Of 12 crystals of space group Pm-3m, which reaches a Young's modulus of 96.10 GPa (tolerance 20.00 GPa)? Each candidate is calculated in turn with PBEsol in the unnamed code.

Mean nearest-neighbour distance of each candidate, from earlier calculations:

```
candidate  mean nearest-neighbour distance (Å)
HfNb3CN3                                 2.214
In4SeS3                                  2.826
Ti3NbC4                                  2.169
Na3LiH4                                  2.319
Ti4BN3                                   2.130
Ba3GaO                                   2.895
La3SnO                                   2.702
Zr4AsN3                                  2.409
La3ZrO                                   2.708
Cd4SO3                                   2.446
Ni4N                                     1.989
HfTa3CN3                                 2.210
```

Among crystals of space group Pm-3m, those with a larger mean nearest-neighbour distance have mostly had a lower Young's modulus in earlier results. The choice follows this trend.

Starting with Ba3GaO, the Young's modulus comes out as 45.82 GPa. Since the value is below the target, In4SeS3 follows, with its smaller mean nearest-neighbour distance of 2.826 Å. It gives 41.76 GPa. The value for In4SeS3 went the wrong way. The mean nearest-neighbour distance is evidently not the only factor. Being below the target, this result points to a crystal with a smaller mean nearest-neighbour distance. La3ZrO, whose mean nearest-neighbour distance is 2.708 Å, gives 84.38 GPa. This crystal meets the target within tolerance, found after three runs. End of search.